Finding the share of Si replaced by Co that gives Si9GeSnC (Cm) a chosen density of states near the Fermi level

We look for the share of Si replaced by Co at which the density of states near the Fermi level of Si9GeSnC (Cm) reaches 0.197 states/eV per atom within 0.010 states/eV per atom, and answer this with PBEsol calculations in the unnamed code. Calculations are possible at 0, 3.7, 5.56 and 11.11 % and at no intermediate or further settings.

A first calculation at 0 % gives 0.130 states/eV per atom. A first result below the target at the outermost setting leaves only one direction open. The search therefore turns to 5.56 % and finds 0.231 states/eV per atom. A straight line through the last two runs reaches the target at about 3.7 %. The nearest available setting is 3.7 %, and it gives 0.192 states/eV per atom. With this value inside the tolerance, no further run is needed.